This section finds the share of Ti replaced by Hf that gives Ti2SiGe (Pmmm) a lattice parameter a of 3.93 Å, within 0.01 Å. All runs used PBE as implemented in CP2K 2026.2. Only 0, 25, 50, 75 and 100 % are available as settings for the runs.

The run at 25 % gives 3.73 Å. Since the result is too low, we tried 0 % to see the trend. It gives 3.68 Å. The value moved away from the target. The next run, at 75 % on the other side, gives 3.87 Å. A straight line through the last two runs reaches the target at about 99 %. The nearest available setting is 100 %, which gives 3.93 Å. The search stops here, since the result matches 3.93 Å within the tolerance.

Each run from the steps above is given in the table below, in the order performed.

| share replaced (%) | a (Å) |
|---|---|
| 25 | 3.73 |
| 0 | 3.68 |
| 75 | 3.87 |
| 100 | 3.93 |